Which of 14 crystals that contain zirconium has a band gap of 2.959 eV, to within 0.200 eV? To answer this, the band gap is calculated with LAK in VASP 6.6.1 for one candidate at a time.

The table below lists the formation energy of each candidate, taken from earlier calculations.

| candidate | structure | formation energy (eV/atom) |
|---|---|---|
| ZrCd | P4/nmm | -0.088 |
| Ca2ZrHfO6 | Fm-3m | -3.522 |
| Zr3GeSn2 | Cm | -0.370 |
| Sr2ZrHfO6 | P4/mmm | -3.675 |
| ZrHfGe2 | P4/mmm | -0.619 |
| ZrAl2PbO6 | R32 | -2.834 |
| ZrSiC2 | P3m1 | -0.118 |
| Ba2ZrHfO6 | P4/mmm | -3.716 |
| ZrHfPb2O6 | I4mm | -2.879 |
| ZrSi | Cmmm | -0.464 |
| ZrSiO4 | F-43m | -3.268 |
| Zr2AlB6 | R-3m | -0.625 |
| ZrSnPb2O6 | I4mm | -2.281 |
| Zr4BN3 | Pm-3m | -1.583 |

For crystals that contain zirconium, earlier results suggest that a higher formation energy usually accompanies a smaller band gap, and the candidates are chosen with this in mind.

The search begins with ZrSi, whose band gap is calculated to be 0.000 eV. Being too low, this value points to a crystal with a lower formation energy. ZrAl2PbO6, with -2.834 eV/atom, is calculated next and gives 2.595 eV. A straight line through the last two results places the target at a formation energy of about -3.166 eV/atom. Of the remaining candidates, ZrSiO4 comes closest, with -3.268 eV/atom, and gives 4.929 eV. On a linear estimate, the target should be met at a formation energy near -2.902 eV/atom. ZrHfPb2O6, with a formation energy of -2.879 eV/atom, is the nearest of the remaining crystals and gives 2.846 eV. This crystal is therefore the one sought, and the search ends.